A density of 6.7 g/cm³, within 0.1 g/cm³, is the target for a search among 10 crystals that contain zirconium. Each candidate is calculated in turn with PBE in SIESTA 5.4.2. Each candidate is listed below with its known mean atomic mass.

```
candidate	structure	mean atomic mass (u)
ZrHfN2	P4/mmm	74
ZrTi3S8	Cmmm	41
ZrTi3Si2Ge2	Pm	55
ZrAlCu2	Heusler	61
ZrHfTi2O8	C222	41
ZrHf2TiSe8	C222	94
ZrNbO4	Pc	41
ZrNiRuSi2	I-4m2	61
SrZrO3	cubic perovskite	45
Zr2TiNiSi4	Pm	50
```

The choice is guided by earlier results for crystals that contain zirconium, in which a higher mean atomic mass mostly came with a higher density. Calculation of the first candidate, ZrTi3Si2Ge2, yields 5.5 g/cm³. As the last value lies below the target, ZrAlCu2, with a higher mean atomic mass of 61 u, follows. It yields 6.7 g/cm³. With 6.7 g/cm³, ZrAlCu2 meets the target of 6.7 g/cm³ after two runs.